Which of 11 crystals of space group R-3c has a minimum direct gap of 2.193 eV, within 0.200 eV? The minimum direct gap is calculated for one candidate at a time with AM05 in SIESTA 5.4.2. The following table lists the known mean atomic mass of every candidate.

```
candidate  mean atomic mass (u)
AlBO3                      17.2
Y2Se3                      82.9
InBO3                      34.7
ScBO3                      20.8
GaBO3                      25.7
InF3                       43.0
La2O3                      65.2
Sc2Se3                     65.4
LuBO3                      46.8
In2O3                      55.5
ZnCO3                      25.1
```

For crystals of space group R-3c, earlier results point to a trend: a higher mean atomic mass mostly comes with a smaller minimum direct gap. The choice of candidates follows it.

1. Starting with InBO3, the calculation gives 3.047 eV.
2. For LuBO3, chosen for its higher mean atomic mass of 46.8 u after a result that was too high, the calculation gives 5.383 eV.
3. The result for LuBO3 moved away from the target, against the rule of thumb, so the mean atomic mass is not all that counts. The search continues. The next candidate, Y2Se3, has a higher mean atomic mass (82.9 u), as the last result was too high. It gives 2.199 eV.

This is the crystal that was looked for, and the search ends here.